The aim is to find, among 12 crystals of space group P4mm, one with a maximum zone-centre phonon frequency without LO shift of 229 cm⁻¹ within 20 cm⁻¹. Candidates are calculated one at a time with MACE-MPA-0 in MACE 0.3.16. Earlier calculations give the mean nearest-neighbour distance of each candidate, listed below.

<table>
<tr><th>candidate</th><th>mean nearest-neighbour distance (Å)</th></tr>
<tr><td>TiCu2Mo</td><td>2.590</td></tr>
<tr><td>Al2NiCuRu2</td><td>2.545</td></tr>
<tr><td>HfNbCr2N2</td><td>2.061</td></tr>
<tr><td>Zr2HfTaN4</td><td>2.229</td></tr>
<tr><td>LiLaCu4Ge4</td><td>2.574</td></tr>
<tr><td>Ti2W2SiGe</td><td>2.584</td></tr>
<tr><td>TaCo3Ru3W</td><td>2.622</td></tr>
<tr><td>LaYSb2Te2</td><td>3.174</td></tr>
<tr><td>NbCr2WN2</td><td>2.083</td></tr>
<tr><td>Hf2ZnPt</td><td>2.798</td></tr>
<tr><td>CdCoNiGe</td><td>2.532</td></tr>
<tr><td>KTaAl2O6</td><td>1.983</td></tr>
</table>

The choice is guided by earlier results for crystals of space group P4mm: in these, a larger mean nearest-neighbour distance mostly accompanies a lower maximum zone-centre phonon frequency without LO shift. The first candidate is LaYSb2Te2, whose maximum zone-centre phonon frequency without LO shift comes out as 131 cm⁻¹. As the value is below the target, Hf2ZnPt is tried next, having a smaller mean nearest-neighbour distance (2.798 Å). It yields 153 cm⁻¹. The value lies below the target. The next candidate has a smaller mean nearest-neighbour distance: TaCo3Ru3W, at 2.622 Å, which gives 225 cm⁻¹. This lies within the tolerance of the target, and the crystal is the one looked for. The search ends after three runs.